Among 11 crystals of space group Pmm2, we look for a maximum zone-centre phonon frequency without LO shift of 187 cm⁻¹, allowing a tolerance of 20 cm⁻¹. The maximum zone-centre phonon frequency without LO shift is computed with PET-OMAD-S in UPET, one candidate at a time.

The following table gives the mean atomic mass, which is known for all candidates.

```
candidate,mean atomic mass (u)
GeSn2C,80.5
AgIrRu2,125.6
Al6Sb3AsP2,55.3
MgZn5Te6,93.1
TiWSiGe,83.1
Ti3WSi2Ge2,66.1
Ag3Au3Sn2,144.0
GePb6C5,114.7
Cd7Pd,111.7
SnPbTeS,121.4
WMoSiC,80.0
```

Earlier results for crystals of space group Pmm2 show that those with a higher mean atomic mass mostly have a lower maximum zone-centre phonon frequency without LO shift. This tendency guides the choice among the candidates.

The first candidate is Ti3WSi2Ge2, with a maximum zone-centre phonon frequency without LO shift of 406 cm⁻¹. The result lies above the target. Moving to a higher mean atomic mass, we calculate MgZn5Te6 (mean atomic mass 93.1 u) and find 268 cm⁻¹. From the last two results, a linear estimate suggests a mean atomic mass of about 108.9 u. We therefore calculate Cd7Pd, whose mean atomic mass of 111.7 u is the closest left, and obtain 168 cm⁻¹. This value agrees with the target of 187 cm⁻¹ within the tolerance, so this crystal is the one looked for.